Calculations with PBEsol in Quantum ESPRESSO 7.5 are used to find the biaxial strain in the (100) plane that brings the strain normal to the plane of AlIn3N4 (Pm) to -1.06 %, within 0.10 %. Calculations are available only at the following settings: -1.5, -0.75, +0.75 and +1.5 %.

Starting at +0.75 %, the value comes out as -0.54 %.

It is known that a crystal that is stretched in a plane usually gets thinner across it. As the value is too high, the search moves to +1.5 % and obtains -1.08 %. At +1.5 %, the result of -1.08 % meets the target. In all, two runs were made.